It is to be determined at which share of Mg replaced by Cd the Young's modulus of MgO (rock salt) is 195.5 GPa, with a tolerance of 8.0 GPa. PBE+D3 calculations in CP2K 2026.2 are used for this. For this question, results can be obtained at 0, 25, 50, 75 and 100 % only.

A first run was made at 75 %, giving 141.6 GPa. As the value is too low and the direction could not yet be judged, a second run was carried out at 50 %. A value of 172.2 GPa was obtained. A linear estimate from the last two runs places the target near 31 %. The closest available setting is 25 %, where 213.0 GPa was obtained. Between the neighbouring settings 25 % and 50 %, the results pass the target of 195.5 GPa, yet neither is within the tolerance. It is estimated by linear interpolation that the target is reached at about 36 %. The closest value obtained is 213.0 GPa, with 25 %.